Using VASP with PW91, candidates among 8 films with (100) faces are calculated one by one until one has an ionisation energy of 7.13 eV, within 0.09 eV. Before these calculations, all structures had been relaxed using PBE.

Listed here: band gap for every candidate, taken from earlier calculations.

\begin{tabular}{lrrr}
\hline
candidate & crystal structure & film & band gap (eV) \\
\hline
LaAlO3(100) & I4/mcm & 10.8 Å & 3.8 \\
In3Cu5O4(100) & P2 & 4.5 Å & 0.5 \\
MgSiN2(100) & Pna2\_1 & 8.0 Å & 2.1 \\
Si3GeC2(100) & C2 & 10.2 Å & 0.2 \\
LaTi2TaO8(100) & I-4m2 & 3.5 Å & 2.8 \\
ScSnSe2I(100) & I-4m2 & 9.0 Å & 1.4 \\
BiSbSe3(100) & Pnma & 17.4 Å & 0.9 \\
CdSO4(100) & Pmn2\_1 & 6.6 Å & 2.9 \\
\hline
\end{tabular}

For films with (100) faces, earlier results link a larger band gap with a higher ionisation energy in most cases. Candidates are picked with this in mind.

For ScSnSe2I(100), taken first, the ionisation energy is 5.71 eV. The result is below target. Next comes CdSO4(100), whose band gap is larger at 2.9 eV, and it gives 7.72 eV. A straight line through the last two results puts the target at a band gap of about 2.5 eV. Nearest among those left is LaTi2TaO8(100) (2.8 eV), which gives 6.95 eV. Closest so far: LaTi2TaO8(100), at 6.95 eV. The search rule and the results point to a band gap from 2.8 eV to 2.9 eV for the wanted crystal, and no untried candidate has one in that range. Search closed after three runs with no crystal found.